Calculations with PBE in SIESTA are used to find the biaxial strain in its plane at which MoTe2 (single layer) has a work function of 4.242 eV, to within 0.020 eV. Calculations are available for -3, -1.5, 0, +1.5 and +3 % only.

A first run at 0 % gives 4.464 eV.

Too high a value is obtained, so a second run is made at -3 % to establish the direction. The result is 4.251 eV. The target of 4.242 eV is met within the tolerance, and the search is stopped.